## Minimum direct gap among crystals of two elements

Among 9 crystals of two elements, one is sought whose minimum direct gap equals 2.85 eV, to within 0.07 eV. Candidates are calculated one after another with LDA+SOC, using FLEUR. The crystal structures used in these calculations had previously been relaxed with PBEsol.

The candidates and their known values of the mean atomic mass are presented in the following table.

| candidate | mean atomic mass (u) |
|---|---|
| AlN (rock salt) | 20.49 |
| GaN (rock salt) | 41.87 |
| Li2Se (antifluorite) | 30.95 |
| BaTe (rock salt) | 132.47 |
| BaO (rock salt) | 76.66 |
| AlSb (zinc blende) | 74.37 |
| BaSe (rock salt) | 108.15 |
| BaS (rock salt) | 84.70 |
| K2Se (antifluorite) | 52.39 |

Prior results for crystals of two elements suggest that the minimum direct gap is mostly smaller where the mean atomic mass is higher, and the search makes use of this relation.

Starting with Li2Se, the calculated minimum direct gap amounts to 3.18 eV.

This result is too high, so a crystal with a higher mean atomic mass is taken next: GaN, whose mean atomic mass is 41.87 u. It gives 2.82 eV.

The value lies within the tolerance of the target, and the crystal sought has been identified after two runs.